Finding the strain along [010] under uniaxial stress that gives TaMoN2 (Imm2) the wanted volume per atom

The aim here is to find the strain along [010] under uniaxial stress at which TaMoN2 (Imm2) has a volume per atom of 10.18 Å³, within 0.01 Å³. The calculations use PET-OMAD-S in UPET. We only have calculations at -2.4, -1.2, 0, +1.2 and +2.4 %, so those are the settings to choose from.

A first calculation at 0 % comes out at 10.23 Å³. So far the result is too high. We know that stretching a crystal usually gives it more volume, so the search moves to -2.4 %. That run gives 10.14 Å³. A linear estimate from the last two runs points to about -1.3 %. We use -1.2 %, the closest setting available, and get 10.18 Å³. It is within the tolerance, so the search is done after three runs.